### Search over strain along [1-100] under uniaxial stress for a target volume per atom of In2O3 (R-3c)

It is to be determined at which strain along [1-100] under uniaxial stress the volume per atom of In2O3 (R-3c) is 12.72 Å³, with a tolerance of 0.01 Å³. r2SCAN calculations in VASP are used for this. Runs are possible at -4.5, -3, -1.5 and 0 % and at no other settings.

A first run was made at 0 %, giving 12.83 Å³.

The result so far is too high. Given that stretching a crystal usually gives it more volume, the appropriate next setting is -3 %, and the value obtained with it is 12.72 Å³.

The tolerance is met, so the search is ended here.